This search covers 11 crystals that contain aluminium. The aim is a minimum direct gap of 2.71 eV, within 0.07 eV, calculated with r2SCAN in GPAW, one crystal after another. We take structures that were relaxed beforehand with PBE, not with the method of these calculations.

The mean atomic mass is already known for every candidate:

| candidate | structure | mean atomic mass (u) |
|---|---|---|
| SrTiAl2O6 | R32 | 28.5 |
| Al2InN3 | Cmc2_1 | 35.1 |
| Al3AsP2 | P3m1 | 36.3 |
| Al4Sb2AsP | Pm | 57.2 |
| AlAgSe2 | I-42d | 73.2 |
| AlGa2As2P | P3m1 | 57.9 |
| InAlN2 | P4/mmm | 42.5 |
| Be2AlN2Cl | P-6m2 | 18.1 |
| Y3AlGa3InN8 | Pm | 45.6 |
| GaAlAs2 | Pmn2_1 | 61.6 |
| AlGa3Sb4 | P3m1 | 90.4 |

Within crystals that contain aluminium, earlier results show that a higher mean atomic mass mostly means a smaller minimum direct gap. The search relies on this rule for these crystals only.

1. First candidate: SrTiAl2O6. Its minimum direct gap comes out at 2.21 eV.
2. That is too low, so we move to a crystal with a lower mean atomic mass: Be2AlN2Cl, at 18.1 u. It gives 2.70 eV.

That settles it. This crystal is the one sought, found after two runs.